Finding a crystal with a given substitution energy among tantalum-doped crystals

The question is which of 15 tantalum-doped crystals has a substitution energy of -2.63 eV, within 0.30 eV. It is answered by calculating the substitution energy of the candidates one by one, with r2SCAN in the unnamed code.

The change in volume per atom of each candidate is known from earlier calculations and is listed in the following table.

\begin{tabular}{lrrr}
\hline
candidate & crystal structure & defect & change in volume (\%) \\
\hline
HfAl3 & I4/mmm & Ta-doped, cell of 40 atoms & -0.748 \\
LaSbO4 & Pbcn & Ta-doped, cell of 48 atoms & -0.142 \\
Ge & diamond & Ta-doped, cell of 32 atoms & 1.165 \\
ZrNi2Si2 & I4/mmm & Ta-doped, cell of 25 atoms & -1.468 \\
Ti3Au & Pm-3n & Ta-doped, cell of 32 atoms & 0.266 \\
ThGa2 & P6/mmm & Ta-doped, cell of 24 atoms & -3.497 \\
ThGeO4 & I4\_1/amd & Ta-doped, cell of 36 atoms & -3.160 \\
WO3 & Pmmn & Ta-doped, −1\% biaxial strain in the (100) plane, cell of 32 atoms & 0.903 \\
HfTi3Si3Ge & Pm & Ta-doped, cell of 32 atoms & 0.012 \\
SnO2 & Pa-3 & Ta-doped, cell of 24 atoms & 1.341 \\
Mg3WN4 & Pmn2\_1 & Ta-doped, cell of 32 atoms & 0.715 \\
NbP & I4\_1md & Ta-doped, cell of 36 atoms & -0.077 \\
Pt2W & Immm & Ta-doped, cell of 27 atoms & 0.481 \\
IrWO5 & Amm2 & Ta-doped, cell of 28 atoms & 0.681 \\
YB2C2 & P4/mbm & Ta-doped, cell of 40 atoms & -2.612 \\
\hline
\end{tabular}

The choice of candidates can be guided by earlier results for tantalum-doped crystals. In those, the substitution energy was mostly lower when the change in volume per atom was larger.

A value of -0.49 eV is obtained for Ta-doped WO3, the first candidate.

The result lies above the target. For this reason Ta-doped SnO2 is taken next, as its change in volume per atom is larger (1.341 %). A value of -2.80 eV is obtained.

This result lies within the tolerance, and the search among the crystals is stopped here after two runs.